The goal is an ionisation energy of 5.079 eV for InAs (wurtzite), with a tolerance of 0.007 eV, and the setting we vary is the thickness of a film with (10-10) faces. Each run is an r2SCAN calculation in VASP. We can only run the calculation at a fixed set of settings, namely 3.7, 7.4, 11.2 and 14.9 Å.

We start at 7.4 Å and get 5.142 eV. That's over the target, and a single run doesn't show the direction. So we try 11.2 Å, and that gives 5.097 eV. We moved in the right direction but fell short, so the next run is further on, at 14.9 Å, giving 5.080 eV. This result is within the tolerance, which ends the search.

Putting it all together, this table shows each run in the sequence we did them.

```
thickness (Å),ionisation energy (eV)
7.4,5.142
11.2,5.097
14.9,5.080
```